## Crystals that contain nitrogen screened by band gap

Among 12 crystals that contain nitrogen, one is sought whose band gap lies within 0.1 eV of 1.4 eV. Each candidate is calculated in turn with HSE06@PBE in GPAW. No relaxation was performed at this stage. The structures had already been relaxed with PBE.

The mean atomic mass of each candidate is already known and is listed below.

```
candidate	structure	mean atomic mass (u)
Al2InN3	Cmc2_1	35.13
Hf3Si3N8	R-3m	52.27
Y3GaN4	P3m1	49.06
YAlGa4N6	Cm	39.90
Ca3AsN	Pm-3m	41.83
Sr2IN	R-3m	79.04
YAlInN3	P2_1	45.45
LuBe2N2Cl	P-6m2	42.74
Al7BN8	P3m1	19.48
Ba2Hf2N3Cl3	P-4m2	78.00
HfGe5N8	F-43m	46.69
MgZnSi2N4	Pc	25.24
```

For crystals that contain nitrogen, previous results show that the band gap is mostly smaller where the mean atomic mass is higher. The next candidate is chosen with this in mind.

Al2InN3 is calculated first, giving a band gap of 3.3 eV. The result exceeds the target. The next candidate therefore has a higher mean atomic mass: Hf3Si3N8 (52.27 u), which gives 2.6 eV. Above target. Next: Ba2Hf2N3Cl3, higher mean atomic mass (78.00 u). Result: 1.4 eV. This crystal is therefore the one sought, and no further candidates are examined.